The goal was to find, among 16 crystals of space group P-3m1, a crystal with a volume per atom of 25.1 Å³, give or take 0.6 Å³. Candidates were calculated one by one with PET-MAD-S 1.6 in UPET.

Before the search, the mean atomic mass was on hand for all candidates:

| candidate | mean atomic mass (u) |
|---|---|
| Cu2AuCl3 | 71.7 |
| Cd2TeSe | 107.8 |
| Ti2Mo | 63.9 |
| Hf6CN5 | 96.1 |
| Zr4Mo2CN | 72.9 |
| Ag3Bi2PSe6 | 103.9 |
| HfTa2N3 | 97.1 |
| Cd3P2 | 79.8 |
| Zr2SN2 | 48.5 |
| CoNiAs2 | 66.9 |
| HfTi2N3 | 52.7 |
| SrZn2Sb2 | 92.4 |
| InAu3Bi4 | 192.7 |
| HgSn2Te2Se | 128.7 |
| Lu2ScTl9 | 186.2 |
| Be2PbP2 | 57.4 |

The choice of candidates drew on a pattern seen earlier in crystals of space group P-3m1: where the mean atomic mass was higher, the volume per atom was mostly larger as well.

HfTi2N3 was calculated first. Its volume per atom came to 10.3 Å³. That was too low, so the next candidate had a higher mean atomic mass: HgSn2Te2Se, with 128.7 u. It gave 29.4 Å³. A straight line through the last two results put the target at a mean atomic mass of about 111.6 u. Of the remaining candidates, Cd2TeSe came nearest, with 107.8 u, and it gave 25.5 Å³. This crystal met the target, and the search ended there.